The task was to find a crystal with a substitution energy of 0.632 eV, within 0.080 eV, among 15 aluminium-doped crystals. Calculations used PET-OMat-S in UPET 0.3.1, one crystal after another. Earlier work had computed the change in volume per atom for all candidates. The values follow.

| candidate | crystal structure | defect | change in volume (%) |
|---|---|---|---|
| Si7Ge | R3m | Al-doped, cell of 32 atoms | 0.7 |
| Nb3Ge | Pm-3n | Al-doped, cell of 32 atoms | 0.3 |
| Si | diamond | Al-doped, cell of 54 atoms | 0.7 |
| RuSi | CsCl type | Al-doped, cell of 32 atoms | 0.1 |
| SiGe | Pmma | Al-doped, cell of 32 atoms | 0.9 |
| La3Si2 | P4/mbm | Al-doped, cell of 30 atoms | 0.9 |
| Si7Sn | P3m1 | Al-doped, cell of 32 atoms | -1.3 |
| ZnSnO3 | R-3 | Al-doped, cell of 40 atoms | -1.8 |
| Cr2CdS4 | spinel | Al-doped, cell of 28 atoms | -2.1 |
| CoSi2 | I4/mmm | Al-doped, −0.8% biaxial strain in the (001) plane, cell of 24 atoms | 0.9 |
| Cd4SeS3 | Pmm2 | Al-doped, cell of 32 atoms | -1.4 |
| Fe3Si | Fm-3m | Al-doped, cell of 32 atoms | 0.9 |
| YB6 | Pm-3m | Al-doped, cell of 28 atoms | 7.1 |
| InPt5P | P4/mmm | Al-doped, cell of 28 atoms | -1.3 |
| TaSiC2 | P6_3mc | Al-doped, cell of 32 atoms | 1.1 |

For aluminium-doped crystals, earlier data linked change in volume per atom and substitution energy. A larger change in volume per atom mostly came with a higher substitution energy. That guided which candidate we tried.

Al-doped Nb3Ge was calculated first. The substitution energy was 0.439 eV. This was too low. We picked Al-doped Si7Ge, with a larger change in volume per atom of 0.7 %. The result was 0.659 eV. The crystal matched the target. We stopped here.